### Picking one of the crystals of space group P4/mmm by its density

The task is to find a crystal with a density of 6.116 g/cm³ among 11 crystals of space group P4/mmm. A result within 0.200 g/cm³ counts. We run PET-OMat-S in UPET, one candidate at a time. The table below lists the mean atomic mass of each candidate. These values are already known.

| candidate | mean atomic mass (u) |
|---|---|
| GaCuSe2 | 72.8 |
| MgCdTe2 | 98.0 |
| Cr3Re | 85.5 |
| Ca2VSnO6 | 34.6 |
| Ti2CoPt | 87.4 |
| Sr2ZrTaO6 | 54.3 |
| VCoSi2 | 41.5 |
| MgPd5P | 83.9 |
| CuPtTe2 | 128.5 |
| KTi2BiO6 | 44.0 |
| Al2SnPbO6 | 47.6 |

Among crystals of space group P4/mmm, a higher mean atomic mass mostly goes with a higher density. This guides our choice. Our first calculation is for Cr3Re. It gives 11.305 g/cm³. Too high, so the next pick has a lower mean atomic mass. That is VCoSi2, at 41.5 u, and it comes out at 5.829 g/cm³. Draw a straight line through the last two results. It puts the target at a mean atomic mass of about 43.8 u. Of the candidates left, KTi2BiO6 comes nearest, at 44.0 u. It gives 6.010 g/cm³. Target met. The result for KTi2BiO6 is 6.010 g/cm³. The search took three runs in all.